We look for an elastic constant C13 of 157 GPa, within 5 GPa, among 12 crystals of two elements. Each candidate is calculated in turn with PET-MAD-S 1.6 in UPET 0.3.1. Here are the mean nearest-neighbour distances of all candidates, taken from earlier calculations.

```
candidate       mean nearest-neighbour distance (Å)
CuO (wurtzite)                                1.929
CdO (P4_2/mnm)                                2.160
Al5Pt (I4/mcm)                                2.591
SiPb3 (P3m1)                                  2.767
V2In (I4/mmm)                                 2.642
Zr2Ta (P3m1)                                  2.912
YMg2 (P6/mmm)                                 3.134
Ta3W4 (R3)                                    2.749
Ta8C5 (R-3m)                                  2.184
GePb3 (P-4m2)                                 2.830
SiGe (P-6m2)                                  2.380
TaP (P-62m)                                   2.429
```

To choose among the candidates, we use what earlier results show for crystals of two elements: a larger mean nearest-neighbour distance mostly comes with a lower elastic constant C13.

1. First calculated: YMg2, giving 17 GPa.
2. The result is too low. We move to a crystal with a smaller mean nearest-neighbour distance, Ta8C5 (2.184 Å), which gives 161 GPa.

That matches the target 157 GPa within the tolerance, and the search ends after two runs.